Here is how I looked for the pressure that brings the volume per atom of InBSbAs (Pmm2) to 21.49 Å³, within 0.07 Å³. All runs used PBEsol in VASP. The setup allows runs at 0, 1.5, 3 and 4.5 GPa, but not at any other setting.

At 0 GPa, the first result was 22.42 Å³. With the current value too high, and given that pressure lowers the volume per atom, the sensible next step was 3 GPa. It produced 21.45 Å³. This lands close enough to the target of 21.49 Å³, and the search ended after two runs. An interpolation between the runs places exactly 21.49 Å³ at about 2.88 GPa.